The task is to find the biaxial strain in the (0001) plane at which the density of Sc2Ge2Te5 (P-3m1) reaches 5.881 g/cm³, within 0.010 g/cm³. Calculations with r2SCAN+rVV10 in the unnamed code answer it. The search is limited to -3, -2, -1 and 0 %. Runs cannot be made at any other setting.

A first calculation at -2 % gives 5.805 g/cm³.

So far the result is too low. Since stretching a crystal usually lowers its density, the search moves to -3 %. That run gives 5.886 g/cm³.

That is close enough to 5.881 g/cm³. No further runs are needed.

Between the runs, interpolation places exactly 5.881 g/cm³ at roughly -2.94 %.